Adjustment of thickness of a film with (010) faces to set the density of states near the Fermi level of WP2 (Cmc2_1)

Calculations with PBEsol in Quantum ESPRESSO 7.5 were used to find the thickness of a film with (010) faces giving WP2 (Cmc2_1) a density of states near the Fermi level of 0.28 states/eV per atom, within 0.01 states/eV per atom. Runs were possible only at the following settings: 5.6, 11.1, 16.7 and 22.3 Å.

At 5.6 Å, the first run gave 0.80 states/eV per atom.

After the first run at an extreme setting gave a value that was too high, the search was limited to settings on one side. The result for 16.7 Å was 0.32 states/eV per atom.

The direction was right but the step too short. The next run, at 22.3 Å, gave 0.29 states/eV per atom.

With this the target was reached within the tolerance. The search took three runs in total.